The task: find, among 11 crystals that contain carbon, a crystal whose density equals 3.122 g/cm³ to within 0.300 g/cm³. MACE-MPA-0 calculations in MACE 0.3.16 handle one candidate at a time.

The candidates and their known mean atomic masses:

| candidate | mean atomic mass (u) |
|---|---|
| SiCO4 (I-4) | 17.3 |
| TaNb3C4 (P-6m2) | 63.5 |
| GeSnC (P3m1) | 67.8 |
| Nb2CN (Imm2) | 53.0 |
| Hf4AlCdC2 (P-6m2) | 109.7 |
| Al2CO (I-42d) | 20.5 |
| La2C3 (I-43d) | 62.8 |
| Ti4C3 (R3m) | 32.5 |
| NbAlC2 (R-3m) | 36.0 |
| Cu6B2C3O3 (Pmm2) | 34.8 |
| Ta4Si3C (Pm-3m) | 102.5 |

We let earlier results guide the choice: for crystals that contain carbon, the density is mostly higher where the mean atomic mass is higher.

The search begins with Ti4C3 and obtains 4.595 g/cm³. That is too high, so we take a crystal with a lower mean atomic mass: SiCO4, with 17.3 u. It gives 2.668 g/cm³. A linear estimate from the last two results suggests a mean atomic mass of roughly 20.9 u. The closest remaining candidate is Al2CO (20.5 u), which yields 2.965 g/cm³. With this the target 3.122 g/cm³ is reached, and this crystal is our answer. The search uses three runs.